We calculate the bulk modulus of 14 crystals of space group R-3m one by one with PET-OMat-S in UPET 0.3.1 until one lands within 7.0 GPa of 123.6 GPa.

Earlier calculations give the mean nearest-neighbour distance of each candidate, as listed below.

| candidate | mean nearest-neighbour distance (Å) |
|---|---|
| Sc7GaN8 | 2.24 |
| Sc7InN8 | 2.26 |
| Ti3Mo2N5 | 2.12 |
| Al2Ni2Ag | 2.51 |
| Ti2SiN | 2.24 |
| Y2Sc5N7 | 2.31 |
| CaP2C | 1.98 |
| Li2ScTiRh4 | 2.58 |
| CrAl3Cd2S8 | 2.45 |
| CdNiO2 | 2.20 |
| SnPbTe2 | 3.23 |
| Pb5Se3S2 | 3.06 |
| CoPt3Si8 | 2.42 |
| KLi6Sc | 3.00 |

Earlier results show a trend within crystals of space group R-3m. A larger mean nearest-neighbour distance mostly comes with a lower bulk modulus, which points to the next candidate.

The first candidate is Y2Sc5N7, with a bulk modulus of 180.2 GPa. The result exceeds the target. We move to a larger mean nearest-neighbour distance and take Al2Ni2Ag (2.51 Å), which yields 123.2 GPa. That result matches the target within the tolerance, and this crystal is the one the search looks for.